Screening films with (001) faces by ionisation energy

The search covers 10 films with (001) faces. The goal is an ionisation energy of 7.39 eV, within 0.08 eV. Each candidate is calculated in turn with HISS in the unnamed code. Before these calculations, all crystal structures had been relaxed with PBEsol. The table below gives the band gap of each candidate, taken from earlier calculations.

```
candidate	film	band gap (eV)
RhAsTe(001)	12 Å, As at the surface	0.76
La5Bi5S2O18(001)	10 Å, S at the surface	1.71
Ba2CuP2O8(001)	13 Å, O at the surface	4.75
La5Bi5Se2O18(001)	10 Å, Se at the surface	1.33
Ba2CuP2Se2O6(001)	13 Å, Se at the surface	0.60
Rh4As3PTe4(001)	12 Å, P at the surface	0.71
Rh4BiAs3Te4(001)	12 Å, Bi at the surface	0.63
Rh4SbAs3Te4(001)	12 Å, Sb at the surface	0.80
Ba2CuP2S2O6(001)	13 Å, S at the surface	2.05
LaBiO4(001)	10 Å, O at the surface	2.49
```

In films with (001) faces, band gap and ionisation energy mostly rise together, according to earlier results. So a larger band gap points to a higher ionisation energy. This guides the choice. Rh4BiAs3Te4(001) goes first and gives 4.94 eV. The result is below the target, so a crystal with a larger band gap comes next. This is Ba2CuP2O8(001), with 4.75 eV. Its result is 7.41 eV. This crystal meets the target of 7.39 eV. The search stops here.